# Screening crystals of two elements for a target minimum direct gap

We search 9 crystals of two elements for a crystal with a minimum direct gap of 2.97 eV, accepting deviations up to 0.20 eV. Each candidate is calculated separately with HSEsol in the unnamed code. As a preliminary step, the crystal structures had been relaxed with LDA, and these structures were then used unchanged.

Already available for every candidate is the mean atomic mass, listed in the following table.

```
candidate       mean atomic mass (u)
SnO2 (rutile)                   50.2
Ga2O3 (R-3c)                    37.5
SiO2 (rutile)                   20.0
CO2 (P6_422)                    14.7
Y2O3 (R-3c)                     45.2
CO2 (P4_12_12)                  14.7
Al2O3 (R-3c)                    20.4
SnS2 (Fd-3m)                    60.9
CO2 (P6_222)                    14.7
```

The choice of candidate follows a trend seen in earlier results for crystals of two elements: where the mean atomic mass is higher, the minimum direct gap is mostly smaller.

The search starts with CO2 (P4_12_12), whose minimum direct gap is calculated to be 9.09 eV.

Since the result lies above the target, we turn to a crystal with a higher mean atomic mass, namely SnO2 at 50.2 u. It gives 2.96 eV.

That agrees with the target of 2.97 eV closely enough, so this is the crystal in question, and the search stops.